# Adjusting the biaxial strain in the (001) plane to set the density of Si7Ge3 (Imm2)

At which biaxial strain in the (001) plane does the density of Si7Ge3 (Imm2) reach 3.09 g/cm³, within 0.01 g/cm³? We answer this with a series of PBE calculations in GPAW 26.7.0. Only the settings -1.5, 0, +1.5 and +3 % were available for the calculations, and any answer must be drawn from them.

A first calculation at 0 % gives 3.21 g/cm³. The value so far was too high. Because stretching a crystal usually lowers its density, the next run used +1.5 %, which gave 3.15 g/cm³. A straight line through the last two runs reaches the target at about +3.0 %. The nearest available setting is +3 %, which gives 3.09 g/cm³. This meets the target of 3.09 g/cm³ within the tolerance, and the search stops.

The following table summarizes each of the runs described above, listed in the order they were made.

| strain (%) | density (g/cm³) |
|---|---|
| 0 | 3.21 |
| 1.5 | 3.15 |
| 3 | 3.09 |